The target is a volume per atom of 17.56 Å³, with a tolerance of 1.00 Å³. The candidates are 15 crystals of space group Fm-3m. The volume per atom comes from r2SCAN calculations in GPAW, one crystal at a time.

Known values of mean atomic mass for the candidates:

<table>
<tr><th>candidate</th><th>mean atomic mass (u)</th></tr>
<tr><td>Ca2FeH6</td><td>15.8</td></tr>
<tr><td>FeCu2H6</td><td>21.0</td></tr>
<tr><td>KW3</td><td>147.7</td></tr>
<tr><td>K3ScCl6</td><td>37.5</td></tr>
<tr><td>Al7Ga</td><td>32.3</td></tr>
<tr><td>Mg2FeH6</td><td>12.3</td></tr>
<tr><td>Sr2FeH6</td><td>26.3</td></tr>
<tr><td>K2TaI6</td><td>113.4</td></tr>
<tr><td>Cs2SnPbBr6</td><td>107.1</td></tr>
<tr><td>RbKMg2F6</td><td>28.7</td></tr>
<tr><td>Cs2KAgF6</td><td>52.7</td></tr>
<tr><td>RbK2BiCl6</td><td>58.5</td></tr>
<tr><td>Cs2AgSbCl6</td><td>70.8</td></tr>
<tr><td>LaLuB12</td><td>31.7</td></tr>
<tr><td>ScZrAl6</td><td>37.3</td></tr>
</table>

The choice is guided by earlier results for crystals of space group Fm-3m. In these, a higher mean atomic mass mostly comes with a larger volume per atom.

The first candidate is K2TaI6. Its volume per atom comes out at 41.27 Å³.

The result is above the target. The next candidate should have a lower mean atomic mass. ScZrAl6, at 37.3 u, gives 17.06 Å³.

The crystal meets the target. No further candidates are needed.